**A target minimum direct gap among crystals of space group P6_222**

This search asks which of 12 crystals of space group P6_222 reaches a minimum direct gap of 1.982 eV, within 0.300 eV. We use HSE06@PBE in GPAW 26.7.0 and calculate one candidate at a time. Before these calculations, the structures had been relaxed with another method, PBEsol.

For each candidate we already know the mean atomic mass, as the following table shows.

```
candidate	mean atomic mass (u)
CdTe	120
ZnTe	96
SiO2	20
LuPO4	45
CaTeO4	39
SiS2	31
SiSe2	62
BeF2	16
CO2	15
GeS2	46
CaSO4	23
SnO2	50
```

A useful guide here comes from earlier results for crystals of space group P6_222. In these, a higher mean atomic mass is mostly found together with a smaller minimum direct gap, and we chose candidates accordingly. Our first choice is LuPO4, with a calculated minimum direct gap of 7.194 eV. That lies above the target, so we move to ZnTe, which has a higher mean atomic mass of 96 u. The calculation gives 1.280 eV. That is too low. The next candidate should have a lower mean atomic mass, so we choose SiSe2, with 62 u, and obtain 1.846 eV. This crystal fulfils the target of 1.982 eV. It is the one we were looking for, found after three runs.